Density of crystals that contain selenium: search for a target value

Which of 16 crystals that contain selenium has a density of 3.80 g/cm³, within 0.10 g/cm³? Candidates were calculated one at a time with PET-OMat-S in UPET 0.3.1.

For all candidates the mean atomic mass was known in advance:

```
candidate            mean atomic mass (u)
Hg3Te2Se (Imm2)                     156.0
Zn4Te2SeS (P1)                       78.5
NaLi4Ag3Se4 (P-43m)                  57.5
La2ScAlSe6 (Fm-3m)                   82.4
MgHgSe2 (P-4m2)                      95.7
Al2GaInSe6 (R3)                      71.2
Fe4Te3Se (Fmm2)                      85.6
Zn2Pb3Se2S3 (R3m)                   100.6
Ni3SeS (R32)                         57.4
ZrWSe4 (P4/mmm)                      98.5
Hg5Te4Se (I-4m2)                    159.2
Mg3HgGe2Se8 (C2)                     75.0
GeSnSe2 (Pm)                         87.3
Cd2Pb2SeS3 (P3m1)                   101.8
Mg3HgSeS3 (P3m1)                     56.1
AgSe (zinc blende)                   93.4
```

The candidates were ordered using earlier results for crystals that contain selenium: in those, a higher mean atomic mass mostly meant a higher density.

The first candidate was NaLi4Ag3Se4, with a density of 4.55 g/cm³. This was too high, so a crystal with a lower mean atomic mass came next: Mg3HgSeS3, whose mean atomic mass was 56.1 u. It gave 3.73 g/cm³. This crystal met the target within the tolerance, so the search ended here.